We search 12 crystals that contain titanium for one with a formation energy of -0.62 eV/atom, give or take 0.10 eV/atom, running optB88-vdW in SIESTA 5.4.2 for one candidate at a time. Below, the table gives each candidate with its mean nearest-neighbour distance from earlier calculations.

```
candidate,structure,mean nearest-neighbour distance (Å)
Sr2TiTaO6,P4/mmm,2.163
TiSi2O6,C222,1.658
TiSnSe4,Pmn2_1,2.634
Ti3Co3SiGe2,P-6,2.425
CaTi2SnO6,P4mm,1.987
TiTaN2,Imm2,2.195
Ti2TaAl2W3,C2,2.587
Ba2ZrTiO6,P4mm,2.157
TiSiO4,F-43m,1.669
CdTiO3,R-3,1.964
HfTi3AlN3,P-6m2,2.225
ScTi2CuO6,I-42m,2.017
```

The choice follows a trend from earlier results: in crystals that contain titanium, the mean nearest-neighbour distance and formation energy mostly rise together, so a larger mean nearest-neighbour distance points to a higher formation energy. TiTaN2 goes first, with a formation energy of -1.70 eV/atom. Too low. We pick Ti3Co3SiGe2 with a larger mean nearest-neighbour distance of 2.425 Å and obtain -0.62 eV/atom. That settles it. This crystal is the one sought, found after two runs.